## Screening crystals of three elements for a target density

Which of these 11 crystals of three elements has a density of 5.2 g/cm³, within 0.3 g/cm³? The density is calculated with optB88-vdW in VASP 6.6.1, one candidate at a time.

The mean atomic mass of each candidate is already known and listed below.

```
candidate         mean atomic mass (u)
LaCo2B2 (I4/mmm)                  55.7
HfNbN2 (P-6m2)                    74.9
Rh3Pb2S2 (R-3m)                  112.5
Ta4NbC5 (I4/mmm)                  87.7
MgZnTe2 (P4/mmm)                  86.2
YScSb4 (Amm2)                    103.5
NaBiO2 (P4mm)                     66.0
Si4GeC (P3m1)                     32.8
InAlN2 (Cm)                       42.5
TiGa2Ag (P3m1)                    73.8
Li6AlCu (P-6m2)                   16.5
```

In earlier results for crystals of three elements, the ones with a higher mean atomic mass mostly had a higher density as well. This serves as a guide for the search. A first calculation for YScSb4 yields a density of 6.5 g/cm³. To bring the value down, a crystal with a lower mean atomic mass is needed. Ta4NbC5, with a mean atomic mass of 87.7 u, gives 12.9 g/cm³. Against the rule of thumb, Ta4NbC5 ends up further from the target. Clearly the mean atomic mass is not the only thing that matters here, so the search continues. Since the result is above the target, a crystal with a lower mean atomic mass comes next. Li6AlCu, at 16.5 u, gives 1.7 g/cm³. From a straight line through the last two points, the target corresponds to a mean atomic mass of roughly 38.8 u. Among the remaining crystals, InAlN2 with 42.5 u comes closest. It gives 5.4 g/cm³. That is close enough to 5.2 g/cm³, which makes this the crystal the search was after.